For Ba2HfGeO6 (P4/mmm), the strain along [100] under uniaxial stress is varied until the transverse strain comes to −0.31 % within 0.04 %. Runs use ABINIT with PBEsol. Each run must use one of the following settings: -2, -1, +1 and +2 %.

The search starts at −1 % with a result of 0.23 %.
The current value is too high. Since a crystal that is stretched in one direction usually shrinks across it, the next run uses +1 %, which gives −0.23 %.
The last step went the right way but not far enough, so the next run is at +2 %, further on. It gives −0.44 %.
The search ends without a match: the results for +1 % and +2 %, adjacent settings, lie on either side of −0.31 %, yet both miss the tolerance. +1 % comes closest, giving −0.23 %. Interpolating linearly between them gives about +1.4 %.

The table below lists all runs described above, in the order in which they were made.

```
strain (%),transverse strain (%)
-1,0.23
1,-0.23
2,-0.44
```